For CrCl3 (single layer), runs with PBEsol in GPAW were used to locate the biaxial strain in its plane that gives an electron affinity of 4.67 eV ± 0.01 eV. The search is restricted to the computed settings, namely -1.5, 0, +1.5 and +3 %.

The search begins at 0 %, where the result is 4.72 eV. The result lies above the target. To establish the direction, a second calculation is performed at +3 %, which yields 4.93 eV. The change went in the wrong direction. The search therefore turns to -1.5 %, which gives 4.67 eV. This is within the tolerance, and the search ends here.

The table below summarises the runs described above, listed in the sequence in which they were made.

```
strain (%)  electron affinity (eV)
0                             4.72
3                             4.93
-1.5                          4.67
```